Finding the biaxial strain in the (0001) plane that gives TaW2N3 (P-6m2) a target mean nearest-neighbour distance

At which biaxial strain in the (0001) plane does the mean nearest-neighbour distance of TaW2N3 (P-6m2) reach 2.1925 Å, within 0.0010 Å? Calculations with PET-OMAD-S in UPET answer this. Runs are possible at -2, -1, 0, +1 and +2 % and at no other setting.

Starting at -2 %, we obtain 2.1755 Å.

It is known that stretching a crystal usually moves its atoms apart. Since the value so far is too low, this points the search toward -1 %, and that setting gives 2.1813 Å.

The linear estimate from the last two runs is about +0.9 %. The closest setting we can use is +1 %, and there the result is 2.1925 Å.

The search is therefore complete after three runs, with the result within the tolerance.